Calculations with RPBE in VASP 6.6.1 were run for SiC (zinc blende) to find the strain along [001] under uniaxial stress giving a minimum optical phonon frequency of 772.4 cm⁻¹, within 0.5 cm⁻¹. Calculations were possible only at -2.4, -1.2, +1.2 and +2.4 %, so the search was restricted to these settings.

A first run was made at −1.2 %. It gave 771.3 cm⁻¹. Because the value was too low and one run could not tell the direction, the next run was placed at +1.2 %. It gave 761.6 cm⁻¹.

The last step went the wrong way, so the next run was made on the other side, at −2.4 %. It gave 773.6 cm⁻¹. The search ended without a match. Between −2.4 % and −1.2 %, which are neighbours among the available settings, the result crossed 772.4 cm⁻¹, yet neither value was close enough. Of the two, −1.2 % was closer with 771.3 cm⁻¹. Interpolating linearly gave an estimate of about −1.8 %.